This study searches for the biaxial strain in the (110) plane that brings the density of Ga4AsPN2 (I-42m) to 5.204 g/cm³, to within 0.010 g/cm³, using r2SCAN calculations in VASP. Only the settings 0, +1, +2 and +3 % were available for the runs.

At 0 %, the first calculation gives a value of 5.362 g/cm³. At this point the result is too high. It is known that stretching a crystal usually lowers its density. This points the search toward +2 %, where the value is 5.206 g/cm³. The value is close enough to the target, and the search ends after two runs.